# Finding the pressure that gives CaTiO3 (cubic perovskite) the wanted band gap

The aim is to locate the pressure for which CaTiO3 (cubic perovskite) has a band gap of 2.425 eV, accurate to 0.007 eV, and GPAW calculations at the r2SCAN level serve this purpose. Only the settings 0, 4, 8, 12 and 16 GPa are accessible to the calculations, which restricts the comparison to these points.

A calculation at 0 GPa provides the starting value of 2.342 eV.

A value that is too low at the very end of the range leaves only the settings on one side to be tried, and the search accordingly moved to 8 GPa, where the result was 2.423 eV.

This value is within the tolerance of the target, so no further runs were needed, and the search was complete after two runs.